**Selecting from crystals of two elements by their volumes per atom**

This section searches 11 crystals of two elements for a crystal with a volume per atom of 12.34 Å³, to within 0.70 Å³. Each candidate in turn is calculated in GPAW 26.7.0 with SCAN. For every candidate the mean atomic mass is known in advance. The values are given below.

```
candidate	mean atomic mass (u)
AlN (rock salt)	20
In2Pt (antifluorite)	142
GaN (zinc blende)	42
GeC (P6_3mc)	42
HgSe (zinc blende)	140
In2Te5 (I4/m)	124
AlAg (CsCl type)	67
BeSe (rock salt)	44
InNi (CsCl type)	87
BeSe (zinc blende)	44
BeSe (NiAs type)	44
```

Among crystals of two elements, a higher mean atomic mass has mostly gone together with a larger volume per atom in earlier results, and the search makes use of this.

For BeSe (NiAs type), the first candidate, the calculation gives 14.80 Å³. Since the value exceeds the target, the search moves to AlN, whose mean atomic mass of 20 u is lower. Its result is 8.23 Å³. This is too low, so a crystal with a higher mean atomic mass comes next: GaN, with 42 u. It gives 11.71 Å³. The crystal sought is therefore this one, found within the tolerance of the target after three runs.